### Search over share of Si replaced by Ge for a target Debye temperature of FeSi2 (P4/mmm)

The task is to find the share of Si replaced by Ge at which FeSi2 (P4/mmm) has a Debye temperature of 429 K, within 7 K. The calculations use SevenNet-l3i5 in SevenNet. The available settings are limited to 0, 25, 50, 75 and 100 %.

A first calculation at 75 % yields 340 K. This is below the target. To learn which way to go, a second run is made at 25 %. It gives 434 K. This is within the tolerance of the target. The search ends with two runs in total. The runs, interpolated, place exactly 429 K near 27.7 %.